**Finding the share of Ag replaced by Pd that gives Ag (fcc) a wanted Debye temperature**

We want the Debye temperature of Ag (fcc) to come to 259 K, within 3 K, by changing the share of Ag replaced by Pd. Calculations with EAM in LAMMPS show when it does. The choice is limited to 0, 25, 50, 75 and 100 %, the only settings at which runs can be made.

Start with 0 %: the result is 220 K. The first result, taken at an end of the range, was too low. That leaves settings on one side only, so we go on with 25 %, which yields 242 K. Draw a straight line through the last two results: it hits the target near 44 %. The nearest setting we can use is 50 %, and it gives 251 K. From the last two runs, a linear estimate puts the target at about 72 %. At 75 %, the nearest available setting, the result is 260 K. That is close enough to the target of 259 K, and we are done after four runs.